It is to be determined at which biaxial strain in the (001) plane the volume per atom of SiGe (zinc blende) reaches 20.844 Å³, within 0.020 Å³. This is answered by calculations with PBEsol in VASP. Calculations can be performed only at -1.5, -1, -0.5 and 0 %.

The first run is made at 0 % and gives 21.240 Å³.

Because stretching a crystal usually gives it more volume and the current value is too high, −0.5 % is chosen for the next run. It yields 21.107 Å³.

From a linear estimate based on the last two results, the target is expected near −1.49 %. The closest setting that can be used is −1.5 %, where 20.840 Å³ is obtained.

This is within the tolerance around the target of 20.844 Å³, and the search is ended after three runs.